We look for a crystal among 15 crystals of two elements with a minimum direct gap of 6.11 eV. A result within 0.20 eV counts. Each candidate is calculated on its own with PW91 in GPAW 26.7.0. The relaxation of the structures was done beforehand, with PBE.

The table below gives the known mean atomic mass of every candidate.

```json
[
  {"candidate": "In2S3 (R-3)", "mean atomic mass (u)": 65},
  {"candidate": "SiO2 (P3_121)", "mean atomic mass (u)": 20},
  {"candidate": "Ga2O3 (C2/m)", "mean atomic mass (u)": 37},
  {"candidate": "HfO2 (rutile)", "mean atomic mass (u)": 70},
  {"candidate": "AlP (wurtzite)", "mean atomic mass (u)": 29},
  {"candidate": "MgTe (wurtzite)", "mean atomic mass (u)": 76},
  {"candidate": "InSe (Pnnm)", "mean atomic mass (u)": 97},
  {"candidate": "WO3 (P4/ncc)", "mean atomic mass (u)": 58},
  {"candidate": "OsSi (P2_13)", "mean atomic mass (u)": 109},
  {"candidate": "HfO2 (I4_1/amd)", "mean atomic mass (u)": 70},
  {"candidate": "SiO2 (P4_12_12)", "mean atomic mass (u)": 20},
  {"candidate": "ZnTe (wurtzite)", "mean atomic mass (u)": 96},
  {"candidate": "GaN (zinc blende)", "mean atomic mass (u)": 42},
  {"candidate": "MgO (rock salt)", "mean atomic mass (u)": 20},
  {"candidate": "AgI (rock salt)", "mean atomic mass (u)": 117}
]
```

The choice was guided by earlier results for crystals of two elements. In that group, those with a higher mean atomic mass mostly have a smaller minimum direct gap.

For ZnTe, the first candidate, we get 1.07 eV. This is too low. So we pick a crystal with a lower mean atomic mass: SiO2 (P3_121), with 20 u. It gives 6.10 eV. With 6.10 eV, SiO2 (P3_121) meets the target. The search took two runs in total.